Crystals of space group I-4m2: a search on minimum direct gap

Which of 15 crystals of space group I-4m2 gives a minimum direct gap of 0.72 eV? We accept results within 0.09 eV. Calculations use LDA in Quantum ESPRESSO, one candidate at a time. The geometries come from an earlier relaxation with PBEsol.

Known values of mean atomic mass for the candidates:

| candidate | mean atomic mass (u) |
|---|---|
| MgScSe2I | 71 |
| La3Ti2N3O4 | 52 |
| AlIn2N3 | 50 |
| Al5As3P2 | 42 |
| LaNbSi2O8 | 35 |
| HfTiO4 | 48 |
| AlIn2AsP2 | 66 |
| Al2In3P5 | 55 |
| Cd5TeSe2S2 | 91 |
| Zn3Te2Se | 88 |
| MgScTe2I | 90 |
| GaIn2AsP2 | 73 |
| Zn4CdSe5 | 77 |
| YTaGe2O8 | 45 |
| Zn3Be2Se4S | 56 |

The choice is guided by earlier results for crystals of space group I-4m2. They show that a higher mean atomic mass mostly comes with a smaller minimum direct gap.

For YTaGe2O8, the first candidate, we get 3.56 eV.

The result is above the target. The next candidate should have a higher mean atomic mass. We take Cd5TeSe2S2, whose mean atomic mass is 91 u, and get 0.26 eV.

From a linear estimate, the target sits at a mean atomic mass of about 85 u. Zn3Te2Se (88 u) is the closest candidate left. We get 0.91 eV.

This is too high. So we pick a crystal with a higher mean atomic mass: MgScTe2I, at 90 u. It gives 0.71 eV.

The result is close enough to the target. So this crystal is the one we wanted.